The question addressed was at what pressure the volume per atom of TaNbSe5 (I4mm) would be 38.2 Å³, with a tolerance of 0.4 Å³. It was answered by a series of PBEsol calculations in VASP. No settings other than 0, 2, 4, 6 and 8 GPa could be used for the runs.

A first calculation was carried out at 0 GPa and gave 38.9 Å³.

The current value was too high, and because pressure lowers the volume per atom, the search turned to the side this implied. At 2 GPa the result was 37.1 Å³. The search therefore found no suitable setting. Of the two neighbouring settings 0 GPa and 2 GPa, whose results lay on either side of the target of 38.2 Å³, 0 GPa was closer, with 38.9 Å³. Linear interpolation gave an estimate of about 0.8 GPa.